## The mean nearest-neighbour distance of SiSn (Cm) as a function of the strain along [010] under uniaxial stress

For SiSn (Cm), the aim is a mean nearest-neighbour distance of 2.508 Å, within 0.001 Å, and the quantity to be varied is the strain along [010] under uniaxial stress. The calculations were carried out at the PBE level in GPAW. Calculations are, however, available only at -0.75, 0, +0.75 and +1.5 %, so the answer must be drawn from these settings alone.

At 0 %, the calculation yields 2.511 Å. It is known that stretching a crystal usually moves its atoms apart. As the result obtained so far is too high, the search moves accordingly to -0.75 %, where the value is 2.508 Å. The result lies within the tolerance, so no further runs are needed.